### Steering MgTe (wurtzite) towards a target density through the share of Te replaced by S

At what share of Te replaced by S does the density of MgTe (wurtzite) reach 3.46 g/cm³, to within 0.08 g/cm³? Calculations with PET-OMAD-S in UPET answer the question. Any answer has to come from a short list, since runs are available at 0, 25, 50, 75 and 100 % and nowhere in between.

We begin at 0 %, which yields 3.78 g/cm³. The search began at an extreme setting, and the result came out too high. That leaves settings on one side only. Trying 50 % next gives 3.15 g/cm³.

A straight line through the last two runs reaches the target at about 25 %. The nearest available setting is 25 %, which gives 3.51 g/cm³. Close enough to the target of 3.46 g/cm³, that result ends the search.

The full sequence of calculations, as described above, is set out in the table below.

```
share replaced (%)  density (g/cm³)
0                              3.78
50                             3.15
25                             3.51
```